This entry tracks the search for the biaxial strain in the (0001) plane that brings the effective hole mass of Al3Ga5Se8 (P3m1) to 0.276 mₑ, within 0.005 mₑ, using PBEsol+D3(BJ) calculations in VASP 6.6.1. All geometries were relaxed with r2SCAN+D3(BJ) first, and the values here were calculated on those. We only have calculations at -2, -1, 0, +1 and +2 %, so those are the settings to choose from.

A first calculation at 0 % comes out at 0.335 mₑ. That is too high, and one run doesn't show which way to go, so a second run follows at +1 %. It gives 0.305 mₑ. The last two points, joined by a straight line, hit the target at about +2.0 %. At +2 %, the nearest setting on offer, the result is 0.274 mₑ. That counts as a match for the target, and the search ends here after three runs.